Question: at what pressure does the band gap of MgO (rock salt) reach 7.17 eV, within 0.02 eV? I answered this with G0W0@PBEsol calculations in VASP. The input structures are PBEsol-relaxed. The setting can only take the values 0, 1.5, 3 and 4.5 GPa.

A first run at 4.5 GPa yields 7.51 eV. Too high at the extreme setting means the remaining settings are all on one side. The next run uses 1.5 GPa and returns 7.30 eV. Fitting a line through the last two results puts the target near -0.4 GPa. I ran the nearest setting, 0 GPa: 7.18 eV. This meets the target within the tolerance. Total: three runs.

For reference, here are the runs in the sequence they were done.

| pressure (GPa) | band gap (eV) |
|---|---|
| 4.5 | 7.51 |
| 1.5 | 7.30 |
| 0 | 7.18 |